The search concerns 11 crystals of four elements, and the goal is an effective hole mass of 0.39 mₑ, within 0.07 mₑ. With PBEsol in PySCF 2.15.1, the candidates are calculated one at a time. Before these calculations, all structures were relaxed with PBE. The table that follows lists the minimum direct gap of each candidate, taken from earlier calculations.

```
candidate,minimum direct gap (eV)
HfSi2SnO8 (I-4m2),2.4
ZrHfSn2O8 (Cmm2),2.3
Sc2Al3In3N8 (Cmm2),1.5
CdPb5Se2S4 (C2/m),0.8
ZrHfGe2O8 (Cmm2),2.2
Ba2NbBiO6 (Fm-3m),2.2
HfTiPb2O6 (P4mm),2.7
Zn2CdHgS4 (P3m1),0.5
HfTiPb2O6 (R3m),2.7
Ca2CdHgS4 (P3m1),0.8
GeSn2Te2Se (P3m1),0.4
```

For crystals of four elements, earlier results link a larger minimum direct gap to a larger effective hole mass in most cases. The choice of the next candidate follows this rule. We begin with HfTiPb2O6 (P4mm), which gives 0.53 mₑ. Above the target as it is, this result calls for a crystal with a smaller minimum direct gap. The choice falls on HfSi2SnO8, with 2.4 eV, which gives 2.23 mₑ. The result for HfSi2SnO8 moved away from the target, against the rule of thumb, so the minimum direct gap is evidently not all that counts. The search therefore continues. With the last value too high, GeSn2Te2Se is taken next, as its minimum direct gap (0.4 eV) is smaller. The calculation yields 0.17 mₑ. A linear estimate from the two latest results places the target near a minimum direct gap of 0.6 eV. Among the remaining candidates, Zn2CdHgS4 (0.5 eV) is closest, and its result is 0.26 mₑ. This is too low, so a crystal with a larger minimum direct gap comes next: Ca2CdHgS4, with 0.8 eV. It gives 0.33 mₑ. This crystal is the one sought, and the search ends after five runs.